Which of the crystals of space group Pm has the wanted band gap?

Which of these 12 crystals of space group Pm has a band gap of 5.390 eV, within 0.200 eV? To answer that, the candidates were calculated one at a time with HSE06 in VASP 6.6.1. For the crystal structures, a relaxation with another method, PBEsol, was done first. What we did know from the start is the mean atomic mass of each crystal:

| candidate | mean atomic mass (u) |
|---|---|
| Zr4HfWN6 | 67.61 |
| Sn4Te2Se3S3 | 88.59 |
| Hg6Sn2TeSe7 | 132.58 |
| AlIn3S4 | 62.46 |
| ZnCd3Te2SeS | 96.11 |
| Y3Sc2B3N8 | 31.32 |
| Zr2TiPb3O9 | 66.39 |
| TiSi5N8 | 21.45 |
| La3YO6 | 60.16 |
| ZrHf2SiO8 | 50.36 |
| YBiH2O4 | 45.49 |
| BaCaHf2O6 | 63.04 |

A helpful pattern from earlier work on crystals of space group Pm is that those with a higher mean atomic mass mostly have a smaller band gap. We can use that to decide which candidate to try.

Starting with BaCaHf2O6, the calculated band gap is 5.065 eV. That is too low, so the next candidate should have a lower mean atomic mass: La3YO6, with a mean atomic mass of 60.16 u. It gives 5.343 eV. This crystal is the answer, since its result is within the tolerance of the target.